Search among crystals that contain aluminium for a target minimum direct gap

For 17 crystals that contain aluminium, the question is which one has a minimum direct gap of 2.2 eV within 0.1 eV. Runs use PBE with VASP 6.6.1, one crystal at a time.

The following values of volume per atom come from earlier calculations on the candidates.

| candidate | volume per atom (Å³) |
|---|---|
| La2LuAl3O9 (Cmmm) | 10.691 |
| HfAl2PbO6 (P-3m1) | 12.421 |
| Al4Sb3P (Amm2) | 27.679 |
| ScAl2BAs4 (P3m1) | 22.304 |
| Al3InAs3P (R3m) | 24.227 |
| Al5InAs6 (P31m) | 24.417 |
| Sc2AlInN4 (I-4m2) | 11.290 |
| Na2ZrAlBO6 (R3m) | 13.299 |
| Al2Ga5InAs8 (Cm) | 24.401 |
| LiAl5S8 (F-43m) | 18.192 |
| La2YAl3O9 (Cmmm) | 10.791 |
| LuNb2AlO8 (Cm) | 13.679 |
| Al3Ga2As2P3 (Cm) | 21.918 |
| AlGa4As5 (R3m) | 23.729 |
| Sc2AlGaN4 (Cm) | 10.428 |
| ScAl2GaN4 (Cm) | 11.899 |
| InAlSb2 (P-4m2) | 33.152 |

In earlier results for crystals that contain aluminium, those whose volume per atom is larger mostly have a smaller minimum direct gap. The selection follows this rule, restricted to crystals that contain aluminium.

First candidate: ScAl2BAs4, giving 0.2 eV. This is too low, so a crystal with a smaller volume per atom is next: La2YAl3O9, with 10.791 Å³. It gives 3.5 eV. A linear estimate through the last two points gives a volume per atom of about 15.326 Å³, so LuNb2AlO8, at 13.679 Å³, is next. It yields 3.4 eV. Too high: the search moves to a larger volume per atom, choosing Al3Ga2As2P3 (21.918 Å³). The result is 1.7 eV. Linear estimate: a volume per atom of about 19.495 Å³. The nearest remaining candidate, LiAl5S8 (18.192 Å³), gives 2.2 eV. This crystal is the one sought, and the search ends after five runs.